**Search over biaxial strain in the (0001) plane for the density of LaMg2Ni9 (R-3m)**

For LaMg2Ni9 (R-3m), the biaxial strain in the (0001) plane is sought at which the density equals 7.568 g/cm³ to within 0.010 g/cm³. The runs are done with PBEsol in Quantum ESPRESSO 7.5. The available settings are limited to -1, -0.5, 0, +0.5 and +1 %.

The run at +0.5 % comes first and gives 7.467 g/cm³. So far the value was too low. The next setting, -0.5 %, lies on the side indicated by the fact that stretching a crystal usually lowers its density. Its result was 7.566 g/cm³. This lies within the tolerance of the target, so the search ends.